# Finding the biaxial strain in the (001) plane at which Mg2Zn3O5 (Imm2) reaches a target in-plane stress

Sought: the biaxial strain in the (001) plane that brings the in-plane stress of Mg2Zn3O5 (Imm2) to 0.67 GPa, within 0.09 GPa. Each run uses r2SCAN in VASP 6.6.1. The choice is limited to -1, -0.5, +0.5 and +1 %, since calculations are possible at these settings and at no others.

The first run, at -1 %, gives -1.14 GPa.

It is known that more stretching needs more tensile stress. Because the current value is too low, the next run used +0.5 % and obtained 0.51 GPa.

That moved toward the target without reaching it, so the search goes on to +1 %, which gives 0.95 GPa.

Between the adjacent settings +0.5 % and +1 % the result crosses 0.67 GPa, but neither lands within the tolerance, so no available setting fits. The nearest result is 0.51 GPa, from +0.5 %. A straight line through both results meets the target at roughly +0.68 %.